Search among films that contain zinc for a set ionisation energy

The aim is to find which of 12 films that contain zinc has an ionisation energy of 5.698 eV, to within 0.100 eV. The ionisation energy is calculated for one candidate at a time with PBEsol in the unnamed code. Previously calculated values of the band gap are as follows for each candidate.

| candidate | crystal structure | film | band gap (eV) |
|---|---|---|---|
| ZnAl4As4Se(11-20) | R3m | 4.0 Å | 1.901 |
| ZnCd3HgTe5(010) | Cm | 9.1 Å | 1.281 |
| K4ZnP2(11-20) | R-3m | 11.2 Å | 0.643 |
| BaZnF4(010) | Cmc2_1 | 21.8 Å | 4.630 |
| ScZnAlO4(11-20) | R3m | 8.0 Å | 3.072 |
| ZnSiO3(11-20) | R-3 | 9.5 Å | 2.991 |
| CaZnO2(11-20) | R-3m | 6.4 Å | 1.540 |
| Zn2GaNO2(100) | Cmc2_1 | 14.4 Å | 1.326 |
| ZnCdSeS(11-20) | R3m | 4.0 Å | 2.251 |
| Zn2CdHgS4(11-20) | P3m1 | 5.9 Å | 2.002 |
| Zn4CdTeSe4(100) | Imm2 | 8.2 Å | 1.547 |
| ZnSnAsP(010) | Cc | 4.1 Å | 0.924 |

Earlier results for films that contain zinc show that those with a larger band gap mostly have a higher ionisation energy, which guides the choice of candidate.

The search starts with ScZnAlO4(11-20), which gives 5.888 eV.

The value is above the target. The next candidate has a smaller band gap: ZnSiO3(11-20), at 2.991 eV, which gives 7.234 eV.

The result for ZnSiO3(11-20) moved away from the target, against the rule of thumb, so the band gap is not all that counts. As the result is too high, the search moves to a smaller band gap, choosing Zn4CdTeSe4(100) (1.547 eV). This gives 5.419 eV.

A straight line through the last two results puts the target at a band gap of about 1.769 eV. Of the candidates left, ZnAl4As4Se(11-20) comes nearest (1.901 eV), and it gives 5.627 eV.

This is the crystal being sought, so the search ends here.